We look for the strain along [0001] under uniaxial stress that brings the minimum direct gap of Si3N4 (P31c) to 4.870 eV, allowing a deviation of 0.020 eV. Each run uses PBE in SIESTA 5.4.2. The geometry of each crystal was taken from a previous relaxation with PBEsol. Calculations can only be carried out at the following settings: -0.8, 0, +0.8 and +1.6 %.

The search begins with a run at 0 %, which gives 4.677 eV. Since the result is too low and one point alone does not give a direction, a second run follows at +0.8 %. The result is 4.777 eV. A linear estimate based on the last two runs gives about +1.54 %. Running at the nearest setting, +1.6 %, yields 4.871 eV. Since this value lies within the tolerance, no further run is needed.